A survey of crystals that contain selenium in search of a wanted band gap

The task is to pick, from 8 crystals that contain selenium, a crystal with a band gap of 1.889 eV within 0.080 eV. We calculate the band gap with LDA+SOC in GPAW, one candidate at a time. All structures were first relaxed with r2SCAN and then used as they were.

For each candidate, the mean atomic mass is known in advance, as listed here.

```json
[
  {"candidate": "Al2TeSe4", "structure": "I4/m", "mean atomic mass (u)": 71},
  {"candidate": "ZrHfSe4", "structure": "R-3m", "mean atomic mass (u)": 98},
  {"candidate": "Ga2In2Te3Se", "structure": "Fmm2", "mean atomic mass (u)": 104},
  {"candidate": "Na6B2Se5S", "structure": "P1", "mean atomic mass (u)": 42},
  {"candidate": "Zn3TeSeS", "structure": "P3m1", "mean atomic mass (u)": 72},
  {"candidate": "AlGaCu2Te2Se2", "structure": "C2", "mean atomic mass (u)": 80},
  {"candidate": "Ge3TeSeS", "structure": "P3m1", "mean atomic mass (u)": 76},
  {"candidate": "Na3BSe3", "structure": "C2/c", "mean atomic mass (u)": 45}
]
```

Earlier results help here. Among crystals that contain selenium, those whose mean atomic mass is higher mostly have a band gap that is smaller, and this guides the choice. A first calculation for Al2TeSe4 yields a band gap of 1.264 eV. Since the result is too low, we move to Na3BSe3, whose mean atomic mass of 45 u is lower. Its result is 1.915 eV. The result agrees with 1.889 eV within the tolerance, so this is the crystal that was sought.